At which pressure does the minimum direct gap of YAlInN3 (Imm2) come to 2.10 eV, within 0.02 eV? Calculations with r2SCAN, run in VASP, are used to answer this. No settings other than 0, 4, 8 and 16 GPa are available for runs.

The search begins at 4 GPa, which gives 1.98 eV. Too low. Since one run does not show which way to go, 0 GPa is tried next and gives 1.85 eV. The last two runs, joined by a straight line, point to about 7.7 GPa. At 8 GPa, the nearest available, 2.10 eV is obtained. This is close enough to the target. The search was completed in three runs.

A summary of every run is given below, in the order of execution.

| pressure (GPa) | minimum direct gap (eV) |
|---|---|
| 4 | 1.98 |
| 0 | 1.85 |
| 8 | 2.10 |